Using PBE+D3(BJ) in SIESTA 5.4.2, we looked for the biaxial strain in the (0001) plane at which the mean nearest-neighbour distance of MgZnO2 (R-3m) equals 2.135 Å to within 0.002 Å. The settings open to us are 0, +1.5, +3 and +4.5 %, and no runs are possible in between.

A first run at 0 % comes out at 2.119 Å.

Our current value is too low. Physics points the way here: stretching a crystal usually moves its atoms apart. Following that, we moved to +3 % and obtained 2.152 Å.

The linear estimate from the last two runs is about +1.5 %. The closest setting we can use is +1.5 %, which yields 2.135 Å.

With that, the result sits within the tolerance of the target, and the search closes after three runs.

The table below lists every run described above, in the order they were carried out.

| strain (%) | mean nearest-neighbour distance (Å) |
|---|---|
| 0 | 2.119 |
| 3 | 2.152 |
| 1.5 | 2.135 |